# Which of the crystals of space group Fm-3m has the required shear modulus

The aim is to find, among 13 crystals of space group Fm-3m, one with a shear modulus of 23.9 GPa to within 3.0 GPa. Each candidate was calculated in turn with MACE-MPA-0 in MACE 0.3.16.

The table gives the volume per atom of each candidate, taken from earlier calculations.

```
candidate	volume per atom (Å³)
SrCaHf2O6	14.00
Ba2TiSnO6	13.77
Ba2TaGaO6	13.56
BaSr3	56.24
Sc6Al2O	19.29
Ca6SiCO2	20.47
Ba2RuSnO6	14.22
Li3In	18.78
K2NbRuO6	12.79
BaSrRu2O6	13.02
Sr2LiReO6	12.49
PrCd3	24.60
Mg7Nb	21.37
```

For crystals of space group Fm-3m, earlier results show that a larger volume per atom mostly goes with a lower shear modulus. The choice of candidate follows this.

First up is K2NbRuO6: its shear modulus comes out at 82.1 GPa.

The value is too high, so the next candidate, Mg7Nb, has a larger volume per atom (21.37 Å³). It yields 21.9 GPa.

This is the crystal sought, so the search ends here.